Which of 11 crystals of space group R-3 has a minimum direct gap of 6.991 eV, within 0.200 eV? The minimum direct gap is calculated with r2SCAN+D3(BJ) in GPAW 26.7.0, one candidate at a time. The candidates and their known mean atomic masses are listed here.

```
candidate  mean atomic mass (u)
S                            32
SiSbTe3                     107
ScCl3                        38
PI3                         103
AsI3                        114
GeBiTe3                     133
MgGeO3                       29
BiI3                        147
Ge2H2O3                      28
Si2H2O3                      15
SbI3                        126
```

In earlier results for crystals of space group R-3, the mean atomic mass and the minimum direct gap mostly move in opposite directions: a higher mean atomic mass comes with a smaller minimum direct gap. The search uses this.

GeBiTe3 is calculated first and gives a minimum direct gap of 0.632 eV. The value lies below the target. Next comes Ge2H2O3, which has a lower mean atomic mass, namely 28 u, and gives 5.239 eV. The result falls short of the target. The next candidate should have a lower mean atomic mass, and Si2H2O3, at 15 u, is chosen. It yields 7.066 eV. This is the crystal sought. The search ends after three runs.